Which of the crystals that contain lutetium has the maximum atomic spin moment I am after

I want to find which of 14 crystals that contain lutetium has a maximum atomic spin moment of 4.39 μB, within 0.30 μB. I calculate the maximum atomic spin moment for one candidate at a time with PBE+U in VASP.

From earlier calculations I already have the volume per atom of each candidate:

| candidate | structure | volume per atom (Å³) |
|---|---|---|
| Gd3LuMn2Ga6 | C2/m | 20.1 |
| K3LuV2O8 | P-3m1 | 16.7 |
| Ca2LuVO6 | P2_1/c | 12.3 |
| NaLuNi6O8 | P1 | 10.7 |
| GdLuNi8B2 | P6/mmm | 12.3 |
| BaLuMn2O5 | P4/nmm | 13.3 |
| EuLu2ZnO5 | I4/mcm | 12.7 |
| GdLu2Al9Ni6 | P6/mmm | 15.7 |
| Lu2V2O7 | Fd-3m | 11.3 |
| NaLuNi2F8 | I422 | 12.2 |
| Sr2LuFeO5 | Ima2 | 15.5 |
| LuV4Ag3O12 | C2/m | 11.1 |
| CaLuCrO4 | Cmcm | 12.1 |
| Sr2LuCr3O8 | P4/mmm | 12.6 |

Earlier results for crystals that contain lutetium show that those with a larger volume per atom mostly have a larger maximum atomic spin moment. I use this to choose the next candidate.

The first candidate is NaLuNi6O8, and its maximum atomic spin moment comes out as 1.67 μB. To bring the value up I chose BaLuMn2O5, whose volume per atom of 13.3 Å³ is larger. Its result is 4.38 μB. Good enough: this crystal meets the target, and it took two runs.